Task: find the biaxial strain in the (001) plane at which the mean nearest-neighbour distance of Be2SiSnP4 (I-4) reaches 2.222 Å, within 0.001 Å. Calculations with PBEsol in the unnamed plane-wave code. Runs are available only at 0, +1, +2 and +3 %.

First run at 0 % gives 2.214 Å. Because stretching a crystal usually moves its atoms apart, a value that is too low calls for a step toward +1 %. Run at +1 %: 2.222 Å. The result is close enough to 2.222 Å. Search ends.